### Locating a wanted maximum zone-centre phonon frequency without LO shift among crystals that contain zinc

Here the question is which of 10 crystals that contain zinc reaches a maximum zone-centre phonon frequency without LO shift of 236.19 cm⁻¹, within 10.00 cm⁻¹. We answer it by calculating one candidate after another with PET-MAD-S 1.6 in UPET 0.3.1.

Earlier calculations supply the mean nearest-neighbour distance for all candidates, and the table below lists them.

| candidate | structure | mean nearest-neighbour distance (Å) |
|---|---|---|
| Zn5SnTeSe5 | P3m1 | 2.50 |
| MgZn4SeS4 | R3m | 2.36 |
| Zn5TeSe2S2 | R3m | 2.40 |
| MgZnF4 | Cmmm | 1.99 |
| Zn2PdPt | Pmmm | 2.65 |
| Zn2CdHgS4 | P3m1 | 2.41 |
| Zn2IBr3 | P-6m2 | 2.57 |
| Zn3HgTe2S2 | P3m1 | 2.47 |
| MgZn4O5 | I-4m2 | 1.97 |
| ZnRh2Ge3 | Fmm2 | 2.57 |

The choice follows a trend from earlier results for crystals that contain zinc: those with a larger mean nearest-neighbour distance mostly have a lower maximum zone-centre phonon frequency without LO shift. The first candidate is MgZn4O5, and its maximum zone-centre phonon frequency without LO shift is 622.46 cm⁻¹. Since the value is too high, the search moves to Zn2PdPt, whose mean nearest-neighbour distance is larger at 2.65 Å. Its result is 205.64 cm⁻¹. Too low, so we pick a crystal with a smaller mean nearest-neighbour distance. The choice is Zn2IBr3, at 2.57 Å, which gives 181.90 cm⁻¹. Against expectation, Zn2IBr3 lands further from the target. The mean nearest-neighbour distance alone does not govern the result, so we keep searching. Since the value is too low, the search moves to Zn3HgTe2S2, whose mean nearest-neighbour distance is smaller at 2.47 Å. Its result is 316.71 cm⁻¹. A linear estimate calls for a mean nearest-neighbour distance of about 2.53 Å. The nearest candidate still untried is Zn5SnTeSe5, at 2.50 Å, and its result is 239.46 cm⁻¹. This crystal fits the target of 236.19 cm⁻¹, and the search concludes after five runs in total.